## Finding the biaxial strain in the (001) plane that gives Si3SnO8 (Cmmm) a chosen minimum direct gap

For Si3SnO8 (Cmmm), a minimum direct gap of 2.891 eV is targeted, with a tolerance of 0.020 eV. The biaxial strain in the (001) plane is varied, and each setting is calculated with PBE in VASP 6.6.1. The search is restricted to -1, 0, +1 and +2 %, since runs are possible at these settings alone.

The initial setting is +1 %. It gives 2.950 eV.

The value exceeds the target. A second setting, +2 %, is tried to see how the result responds. It gives 2.858 eV. The settings +1 % and +2 % are adjacent in the available range. The target, 2.891 eV, falls between their results. Neither result is within the tolerance, so no setting meets the target. The nearest result comes from +2 % and is 2.858 eV. Linear interpolation between the two places the target at about +1.6 %.